The question here is at which biaxial strain in the (001) plane the density of LaSb (rock salt) reaches 6.50 g/cm³, within 0.02 g/cm³. We answer it with PBEsol calculations in GPAW. We can run the calculation at -2, -1, 0, +1 and +2 %, and at no other setting.

A first run at 0 % yields 6.46 g/cm³. The result so far is too low, and stretching a crystal usually lowers its density. On that basis the search continues with -2 %, which returns 6.70 g/cm³.

With the target between the values at -2 % and 0 %, we choose -1 % next and obtain 6.58 g/cm³. The search ends without a match. The target of 6.50 g/cm³ falls between the results for -1 % and 0 %, which are neighbours among the available settings, yet both miss it by more than the tolerance. Of the two, 0 % comes closest at 6.46 g/cm³. Interpolating linearly, the target would be reached at about -0.3 %.